# Finding a crystal with a given longitudinal speed of sound among crystals of space group R-3m

The aim was to find, among 8 crystals of space group R-3m, a crystal with a longitudinal speed of sound of 6.600 km/s within 0.200 km/s. Calculations used PBEsol in VASP 6.6.1, one candidate after another. Below, the candidates are listed with their known mean atomic mass.

```
candidate  mean atomic mass (u)
BaMgS2                    56.44
Al2CO                     20.49
Y3GaN4                    49.06
InOF                      49.94
Ta2Al3Ni                  83.59
TiAl2B6                   18.52
Ga4C3                     44.99
HfTaC2                    95.87
```

The choice of candidates followed a trend from earlier results for crystals of space group R-3m. In these, the longitudinal speed of sound mostly falls as the mean atomic mass rises.

The first calculation, for Al2CO, gives 10.351 km/s. To lower the result, we chose BaMgS2, whose mean atomic mass is higher (56.44 u). This gives 4.883 km/s. A straight line through the last two results puts the target at a mean atomic mass of about 45.15 u. Of the remaining candidates, Ga4C3 comes nearest (44.99 u). It gives 6.832 km/s. The linear estimate for the mean atomic mass is 46.35 u. Among those left, Y3GaN4 is closest, at 49.06 u. Its value is 6.598 km/s. This crystal meets the target of 6.600 km/s, and the search ends.